### Ga2In4Sb3P3 (Cm) and its in-plane stress: a scan of biaxial strain in the (001) plane

The in-plane stress of Ga2In4Sb3P3 (Cm) is calculated at several values of biaxial strain in the (001) plane with MACE-MPA-0+D3(BJ) in MACE, until it reaches -0.58 GPa to within 0.10 GPa. Results can only be obtained for -1.6, -0.8, +0.8 and +1.6 %.

The initial calculation, at +1.6 %, returns 1.20 GPa. At this stage the result is too high. It is known that more stretching needs more tensile stress, so the search moved to +0.8 %, which gave 0.60 GPa. On a linear estimate from the two latest runs, the target lies near -0.77 %. The nearest setting is -0.8 %, giving -0.61 GPa. This lies within the tolerance, so the search ends here.